# Tuning the lattice parameter c of Al2PN (P3m1) by share of Al replaced by Ga

The share of Al replaced by Ga giving a lattice parameter c of 5.7845 Å ± 0.0040 Å for Al2PN (P3m1) is sought. Runs are made with r2SCAN+D3(BJ)-ATM in the unnamed plane-wave code. Calculations can be carried out at 0, 25, 50, 75 and 100 % and at no other settings.

A first run at 25 % gives 5.7709 Å. Result too low. A second setting, 50 %, is tested to fix the direction. It gives 5.7870 Å. The value is within the tolerance, and the search was stopped here, after two runs.